## Share of Se replaced by S required for a specified mean nearest-neighbour distance in Ti5Se4 (I4/m)

Target: a mean nearest-neighbour distance of 2.487 Å for Ti5Se4 (I4/m), tolerance 0.004 Å. Variable: share of Se replaced by S. Calculations: r2SCAN in VASP. Only the settings 0, 25, 50, 75 and 100 % can be run.

Starting at 50 %, the calculation gives 2.507 Å.

Too high. To establish the direction, the next run is at 25 %, which gives 2.536 Å.

From a straight line through the two latest results, the target falls at roughly 67 %. The closest available setting is 75 %. It yields 2.485 Å.

This is within tolerance of the target, and the search ends.